# Matching a target surface energy within films with (11-20) faces

Which of 14 films with (11-20) faces has a surface energy of 0.23 J/m², within 0.04 J/m²? You calculate the surface energy for one candidate at a time with PBE in VASP. Previous calculations supply the mean nearest-neighbour distance of all candidates, listed below.

```
candidate,crystal structure,film,mean nearest-neighbour distance (Å)
BaYbPBr(11-20),R3m,4.4 Å,2.83
Al4SbAsP2(11-20),R3m,6.1 Å,2.43
Ga2SbP(11-20),R3m,6.2 Å,2.45
Al3In2As3P2(11-20),R3m,6.2 Å,2.45
FeSb(11-20),NiAs type,6.0 Å,2.55
In2AsP(11-20),P3m1,8.6 Å,2.58
CsLuS2(11-20),R-3m,8.1 Å,2.82
PbSbAsO6(11-20),P312,7.8 Å,1.92
Li4BrCl3(11-20),R-3m,5.6 Å,2.50
Ta2SeC(11-20),P-6m2,4.8 Å,2.25
Al4SbAs2P(11-20),P3m1,6.1 Å,2.44
K5BrCl4(11-20),R-3m,4.6 Å,3.02
MgCdSeS(11-20),P3m1,8.4 Å,2.49
CuSi2P3(11-20),P3m1,7.5 Å,2.23
```

We pick candidates with a simple rule that holds for films with (11-20) faces: a larger mean nearest-neighbour distance usually comes with a lower surface energy.

1. First you compute CuSi2P3(11-20) and get 0.53 J/m².
2. To bring the value down, you take Al4SbAs2P(11-20), with a larger mean nearest-neighbour distance (2.44 Å), and obtain 0.60 J/m².
3. The result for Al4SbAs2P(11-20) moves away from the target, against the rule of thumb, so the mean nearest-neighbour distance is not all that counts. The search continues. Since the value exceeds the target, In2AsP(11-20) comes next, with a larger mean nearest-neighbour distance of 2.58 Å. It gives 0.42 J/m².
4. From a linear estimate, the target sits at a mean nearest-neighbour distance of about 2.73 Å. CsLuS2(11-20), with 2.82 Å, is the nearest candidate left and gives 0.42 J/m².
5. The value is too high. Next is K5BrCl4(11-20), whose mean nearest-neighbour distance of 3.02 Å is larger, and the result is 0.21 J/m².

That matches the target of 0.23 J/m², and the search ends after five runs.